A band gap of 1.1 eV, within 0.1 eV, is the target for a search among 13 crystals that contain cadmium. The calculations use r2SCAN in GPAW 26.7.0, one candidate after another. For each candidate, the mean atomic mass is already available:

```
candidate,structure,mean atomic mass (u)
In2CdSnAs2P2,Fmm2,84
Zn3CdTeSeS2,Cm,72
Cd5PbSe4S2,Cm,96
Mg2ZnCdSe2S2,Cm,56
HgCdTe2,Pmc2_1,142
Zn2Cd4Se3S3,P-3m1,76
CdSnO3,R3c,56
Mg6CdHgF16,C2/m,32
Cd3Te2Se,C2/m,112
ZnCdHgTe3,Cm,127
InCd2Pd,F-43m,112
CdPb3Te2S2,R-3m,132
Zn3CdSi2Ge2O12,P1,35
```

Earlier results for crystals that contain cadmium show that those with a higher mean atomic mass mostly have a smaller band gap. This guides the choice among the candidates. First comes InCd2Pd. Its band gap is 0.0 eV. To raise the result, a crystal with a lower mean atomic mass is taken: In2CdSnAs2P2 (84 u). Its result is 0.5 eV. This is too low, so the next candidate has a lower mean atomic mass: Zn3CdTeSeS2, at 72 u. It gives 0.9 eV. Too low, so the search moves to a lower mean atomic mass. The choice is Mg2ZnCdSe2S2, with 56 u, which gives 1.1 eV. This is the crystal that was looked for, and the search stops here.